The minimum direct gap of GaInAsP (R3m) and the strain along [0001] under uniaxial stress needed to reach a given value

Using r2SCAN in VASP 6.6.1, we search for the strain along [0001] under uniaxial stress at which the minimum direct gap of GaInAsP (R3m) equals 0.21 eV to within 0.01 eV. The only settings at which we can run the calculation are -0.75, 0, +0.75 and +1.5 %.

Our first run is made at 0 % and returns 0.30 eV. The value is above the target, but from one run alone we cannot tell in which direction to go. A second run at -0.75 % gives 0.34 eV. A linear estimate from the last two runs places the target near +1.69 %. The nearest setting we can use is +1.5 %, and there the calculation gives 0.21 eV. This meets the target of 0.21 eV within the tolerance, which brings the search to an end.